**Finding the pressure at which Ba2N (R-3m) reaches a given mean nearest-neighbour distance**

In this exercise, the pressure is varied until the mean nearest-neighbour distance of Ba2N (R-3m) equals 2.749 Å within 0.002 Å. The values are calculated with PBE using VASP. The search is restricted to the settings at which runs can be performed, namely 0, 0.5, 1 and 2 GPa.

We begin at 0 GPa, which yields 2.760 Å. We know from physics that pressure usually brings the atoms closer together. With the present value too high, the appropriate next setting is 0.5 GPa, and the calculation there gives 2.748 Å. This value is close enough to 2.749 Å, and the search is complete after two runs.